At which uniaxial strain along z does AlN (zinc blende) attain a shortest interatomic distance of 1.896 Å, within 0.001 Å? The question was addressed by a series of LDA calculations in the unnamed code. Only the settings -2, -1, -0.5, 0 and +2.5 % can be used for the runs.

The first setting tested was 0 %, giving 1.880 Å. As the result is too low and stretching a crystal usually moves its atoms apart, the search was moved accordingly. With +2.5 %, 1.896 Å was obtained. With this result inside the tolerance, the search was concluded after two runs.